For LiGaO2 (P4/mmm), the task is to find the strain along [100] under uniaxial stress at which the volume per atom comes to 8.15 Å³, give or take 0.01 Å³. The runs were done with PBEsol in VASP 6.6.1. Since the calculations can only be done at -3.6, -2.4, -1.2 and 0 %, the question really comes down to which of these settings gets closest.

At 0 %, the starting point, the result is 8.35 Å³. The current result is too high, and stretching a crystal usually gives it more volume. Putting those two together, the next setting to try was -2.4 %. It gave 8.22 Å³. A straight line through the last two runs reaches the target at about -3.7 %. The nearest setting available is -3.6 %, which gives 8.15 Å³. That is close enough to 8.15 Å³, so no further runs were needed.

For reference, here is every run in the order it was done.

```
strain (%)  volume per atom (Å³)
0                           8.35
-2.4                        8.22
-3.6                        8.15
```